## Setting the pressure to match a wanted lattice parameter a for Ta3Si5 (P4/mmm)

Goal of this workflow: a lattice parameter a of 4.03 Å (within 0.01 Å) for Ta3Si5 (P4/mmm), reached by adjusting the pressure. Each run is a PBEsol calculation in GPAW. The settings available for a run are 0, 5, 10 and 15 GPa, and nothing in between.

At 15 GPa, the first calculation comes out at 3.91 Å. The result so far is too low. Since pressure usually shortens the lattice parameters, the next run moves to 5 GPa, which gives 3.98 Å. From the last two runs, a linear estimate lands at about -2.1 GPa. The closest setting we have is 0 GPa. There the value is 4.03 Å. Since the value is within the tolerance, the workflow stops at this point.